Among 16 crystals that contain tantalum, one with a density of 4.4 g/cm³, within 0.3 g/cm³, is sought. The density is calculated for one candidate after another with PBEsol in VASP.

For every candidate, the mean atomic mass is already available, as listed below.

```
candidate	mean atomic mass (u)
Ta2NbW2C5 (R-3m)	88
HfTaZnRe (F-43m)	153
Na3TaNb2O9 (Cmmm)	39
Ti2TaPd3Si3 (Amm2)	76
TaNbC2 (P321)	74
TaAg4 (I4/m)	122
TaC (NiAs type)	96
Ta2Te2Se9 (Fdd2)	102
TiTaRh6 (Fm-3m)	106
ScTaBO (P-6m2)	63
LaLuTaNbO8 (P2)	60
TaWN2 (P3m1)	98
Ta2NbPO10 (Cm)	46
TiTaC2 (P4/mmm)	63
TaNb2VP4 (Cm)	68
LiTaF6 (R-3)	38
```

The choice is guided by earlier results for crystals that contain tantalum, in which those with a higher mean atomic mass mostly have a higher density. As the first candidate, TaNbC2 is calculated, and its density comes out as 10.4 g/cm³. Since the target has been exceeded, LiTaF6 is chosen for its lower mean atomic mass of 38 u, and it gives 4.3 g/cm³. The target is met by this crystal, so no further candidates are examined.